The aim was to find the biaxial strain in its plane at which the band gap of BiSbSe3 (single layer) reached 1.13 eV, within 0.02 eV. This was determined by calculations with HSE06 in VASP. The crystal structures had been relaxed beforehand with PBEsol. The runs were restricted to the following settings: 0, +1, +2 and +4 %.

The run at +1 % came first and gave 1.09 eV.

With the result too low and no direction yet known, the next run was placed at 0 %. It gave 1.18 eV. The search ended without a matching setting. Between 0 % and +1 %, which were adjacent, the results bracketed 1.13 eV without either lying within the tolerance. The nearest value, 1.09 eV, belonged to +1 %. A straight line through both results crossed 1.13 eV near +0.6 %.